The aim is to find, among 10 crystals that contain ruthenium, a crystal whose transverse speed of sound is within 0.060 km/s of 3.463 km/s. Each candidate is calculated in turn with MACE-MPA-0 in MACE. The table lists the volume per atom of each candidate from previous calculations.

```
candidate   structure  volume per atom (Å³)
Sr2FeRuO6       Fm-3m                  12.5
AlIn2RuO6         R-3                  11.2
TiRu2W         P4/mmm                  14.5
Nb2CuRu        P4/mmm                  15.7
CoCuRu           P3m1                  12.5
Ta2NbRu3       P4/mmm                  16.2
GaRu        CsCl type                  14.0
Ti2RuC       P6_3/mmc                  12.7
CuPtRuMo9        P4mm                  15.3
Al4CoPtRu2       Cmmm                  13.4
```

Since earlier results for crystals that contain ruthenium show that a larger volume per atom mostly goes with a lower transverse speed of sound, the choice follows this trend.

For the first candidate, Sr2FeRuO6, the transverse speed of sound is 3.567 km/s.

Since the result is too high, we turn to a larger volume per atom and take Al4CoPtRu2 (13.4 Å³). It gives 3.495 km/s.

This is the crystal sought, and the search ends.